In this example we had 15 crystals of three elements and wanted to find one with a band gap of 0.81 eV, within 0.10 eV. We calculated the band gap with PBEsol+D3(BJ) in GPAW, one candidate at a time. Before these calculations, the crystal structures had been relaxed with PBEsol. We already had the mean atomic mass of all candidates, as shown in the table below.

| candidate | structure | mean atomic mass (u) |
|---|---|---|
| Rb4GeS4 | P-43m | 60 |
| AlGa2N3 | P3m1 | 35 |
| Ca2CdN2 | I4/mmm | 44 |
| AlGaO3 | Cm | 29 |
| AlIn4As5 | Cm | 86 |
| GaCu6Pb | Pmm2 | 82 |
| InAlSb2 | P3m1 | 96 |
| NaLiS2 | P6_3/mmc | 24 |
| Zn4CdSe5 | R3m | 77 |
| GaCu6Ge | Pmm2 | 65 |
| Al3AsP2 | P3m1 | 36 |
| Si3SnC4 | P3m1 | 31 |
| Zn4SeS3 | P-43m | 55 |
| KBiS2 | R-3m | 78 |
| Mg5ZnO6 | P31m | 24 |

Our choice was guided by earlier results for crystals of three elements. In those, a higher mean atomic mass had mostly come with a smaller band gap.

1. The search started with Si3SnC4. The calculation gave 0.97 eV.
2. Since the value was too high, the next candidate needed a higher mean atomic mass. We took AlGa2N3 (35 u), which gave 2.40 eV.
3. The calculation for AlGa2N3 moved away from the target. This went against the rule of thumb, so the mean atomic mass did not tell the whole story. The search continued. Since the value was too high, the next candidate needed a higher mean atomic mass. We took Zn4CdSe5 (77 u), which gave 0.82 eV.

This crystal met the target of 0.81 eV within the tolerance, so we stopped.